### Picking, from crystals that contain zirconium, a crystal with a chosen Young's modulus

The task is to find, among 11 crystals that contain zirconium, a crystal whose Young's modulus is 76.61 GPa within 7.00 GPa. Each candidate is computed in turn with SevenNet-0+D3(BJ) in SevenNet. Earlier calculations give the following values of volume per atom for the candidates.

| candidate | structure | volume per atom (Å³) |
|---|---|---|
| ZrSi2GeO8 | Cmm2 | 9.6 |
| MgZrTa2O8 | Cm | 12.7 |
| BaZrI2O2 | P4mm | 24.0 |
| ZrHfTiGeO8 | I-4 | 10.6 |
| ZrGeO4 | Cmmm | 11.3 |
| Ba3ZrPb2O9 | P-3m1 | 15.8 |
| Sc4Zr2TiO12 | R-3 | 11.6 |
| Sr2ZrHfO6 | Pmm2 | 14.3 |
| ZrHfS4 | I-4m2 | 22.3 |
| Zr3PbO8 | Cmmm | 13.4 |
| Zr2SiSnO8 | Imm2 | 11.6 |

Since earlier results for crystals that contain zirconium show that a larger volume per atom mostly comes with a lower Young's modulus, the volume per atom serves as a guide.

Starting with ZrSi2GeO8, the calculation gives a Young's modulus of 311.31 GPa. To bring the result down, the search picks a crystal with a larger volume per atom: BaZrI2O2 (24.0 Å³). It gives 49.29 GPa. A straight line through the last two results puts the target at a volume per atom of about 22.5 Å³. Of the remaining candidates, ZrHfS4 (22.3 Å³) comes nearest and gives 78.87 GPa. Here we have found the crystal in question, and no further run is needed.